### Finding a target band gap among crystals that contain indium

Calculations with r2SCAN in VASP, one candidate at a time, should find which of 11 crystals that contain indium has a band gap of 0.60 eV within 0.10 eV. Before these calculations, the crystal structures were relaxed with LDA.

For every candidate, we already know the mean atomic mass, listed here:

```
candidate     structure  mean atomic mass (u)
In3AsP2            P3m1                 80.22
Al3InC3           P-6m2                 33.11
In4As3P           I-42m                 89.38
Al3Ga2In3As8         Pm                 72.76
Al2GaInS6            R3                 43.09
AlInO3             C2/m                 37.96
ScAl2InO6            R3                 30.97
GaIn2AsP2          Imm2                 72.71
In4As3P            Amm2                 89.38
In2AgAu            Cmmm                133.62
In2Pd8Se         P4/mmm                105.45
```

To choose among the candidates, the search uses what earlier results show for crystals that contain indium, namely that a higher mean atomic mass mostly comes with a smaller band gap.

A first calculation for GaIn2AsP2 yields 1.19 eV. This is too high, so the next candidate has a higher mean atomic mass: In4As3P (Amm2), with 89.38 u. It gives 0.53 eV. With this result, the search has found the crystal it needs.